### Screening films that contain indium by electron affinity

Among 11 films that contain indium, the task is to find one with an electron affinity of 2.4 eV, within 0.1 eV. Candidates were run with PBE in CP2K, one by one. The geometries used here come from an earlier relaxation with LDA, not with the method that produced the tabulated values. Below, each candidate is listed with its band gap as found in earlier calculations.

```
candidate          crystal structure                    film  band gap (eV)
InSb(110)                          –  9 Å, Sb at the surface            0.8
AlGaInN3(001)                   P2_1                   4.9 Å            1.3
GaInAsN(11-20)                  P3m1                   7.1 Å            0.3
Ga2InAs3(100)                   Imm2                   6.1 Å            0.2
ScIn3Te4(100)                  I-42m                   4.1 Å            0.7
ScInN2(100)                     C2/m                  20.4 Å            1.7
Al2InBSb4(11-20)                 R3m                   8.4 Å            0.6
GaInSb2(11-20)                  P3m1                   8.8 Å            1.0
Ga2In2As3P(11-20)                R3m                  10.2 Å            0.8
InN(11-20)                  wurtzite                   7.0 Å            0.5
In2SbAs(110)                       –  9 Å, As at the surface            0.7
```

Within films that contain indium, the band gap and the electron affinity have mostly moved in opposite directions in earlier results: a larger band gap, a smaller electron affinity. That helps decide where to look. The first candidate is In2SbAs(110), whose electron affinity comes out at 4.0 eV. That is too high, so a crystal with a larger band gap comes next: ScInN2(100), with a band gap of 1.7 eV. It gives 2.4 eV. This crystal meets the target of 2.4 eV and is the one we wanted. The search took two runs.